Among 10 crystals of two elements, we look for one with a density of states near the Fermi level of 1.393 states/eV per atom within 0.030 states/eV per atom. rSCAN calculations in Quantum ESPRESSO 7.5 handle one candidate after the other. The crystal structures come from an earlier relaxation with LDA.

We already know the mean atomic mass of every candidate, as the following table shows.

```
candidate	mean atomic mass (u)
NbN (zinc blende)	53
Ru9Re (P-6m2)	110
NbN (NiAs type)	53
TiAl3 (I4/mmm)	32
NbN (WC type)	53
Pt9Re (P-6m2)	194
TaAl3 (I4/mmm)	65
WC (P6_3mc)	98
NbN (rock salt)	53
NbAl3 (I4/mmm)	43
```

This trend holds for crystals of two elements in earlier results: as the mean atomic mass gets higher, the density of states near the Fermi level mostly gets higher. It guides which candidate comes next.

NbN (NiAs type) comes first and gives a density of states near the Fermi level of 0.285 states/eV per atom. That is too low, so the next candidate has a higher mean atomic mass: Pt9Re, at 194 u. It gives 1.373 states/eV per atom. Pt9Re meets the target with 1.373 states/eV per atom, after two runs.